For SrLi2Ta2O7 (I4/mmm), we vary the biaxial strain in the (001) plane until the maximum zone-centre phonon frequency without LO shift matches 766.31 cm⁻¹ within 0.60 cm⁻¹. All runs use SevenNet-l3i5 in SevenNet. The available settings are limited to -1.2, 0, +1.2 and +2.4 %.

At 0 %, the first calculation yields 762.59 cm⁻¹.

The value falls short of the target. To find the direction, we run a second calculation at +2.4 %, which gives 770.61 cm⁻¹.

A straight line through the last two runs reaches the target at about +1.1 %. The nearest available setting is +1.2 %, which gives 766.54 cm⁻¹.

The search therefore ends after three runs, since the result falls within the tolerance.